### Crystals of space group R-3m: a search on minimum direct gap

There are 11 crystals of space group R-3m to choose from. We want one whose minimum direct gap is 1.145 eV, to within 0.090 eV. The minimum direct gap is calculated for each candidate in turn, with the unnamed plane-wave code at the PBE+D3(BJ) level. Each candidate comes with a known mean atomic mass, shown here.

```json
[
  {"candidate": "BP", "mean atomic mass (u)": 21},
  {"candidate": "Bi2TeSe2", "mean atomic mass (u)": 141},
  {"candidate": "ZnCl2", "mean atomic mass (u)": 45},
  {"candidate": "AlCuO2", "mean atomic mass (u)": 31},
  {"candidate": "Ta2Mo2O11", "mean atomic mass (u)": 49},
  {"candidate": "NaBiSe2", "mean atomic mass (u)": 97},
  {"candidate": "V2Mo2O11", "mean atomic mass (u)": 31},
  {"candidate": "ZnGa2S4", "mean atomic mass (u)": 48},
  {"candidate": "Nb2Mo2O11", "mean atomic mass (u)": 37},
  {"candidate": "Bi2Se3", "mean atomic mass (u)": 131},
  {"candidate": "AgBiO2", "mean atomic mass (u)": 87}
]
```

Earlier results for crystals of space group R-3m show a trend. Those with a higher mean atomic mass mostly have a smaller minimum direct gap. We use this to guide the choice.

We start with ZnCl2. The result is 4.298 eV. This is too high. So we pick a crystal with a higher mean atomic mass: Bi2TeSe2, at 141 u. It gives 0.540 eV. The last two results suggest, by a straight line, a mean atomic mass of about 126 u. Among those left, Bi2Se3 is nearest with 131 u. It yields 0.165 eV. The result for Bi2Se3 moved away from the target, against the rule of thumb. So the mean atomic mass is not all that matters. Since the value is too low, we look for a lower mean atomic mass. NaBiSe2 has 97 u. It gives 1.222 eV. This crystal meets the target of 1.145 eV within the tolerance. We stop here, after four runs.